This entry tracks the search for the biaxial strain in the (100) plane that brings the density of GaAl3N4 (I-42m) to 4.07 g/cm³, within 0.01 g/cm³, using PBEsol calculations in Quantum ESPRESSO 7.5. We only have calculations at -4.5, -3, -1.5 and 0 %, so those are the settings to choose from.

A first calculation at 0 % comes out at 4.01 g/cm³. The value so far is too low. Since stretching a crystal usually lowers its density, the next setting to try is -1.5 %, which gives 4.07 g/cm³. That counts as a match for the target, and the search ends here after two runs.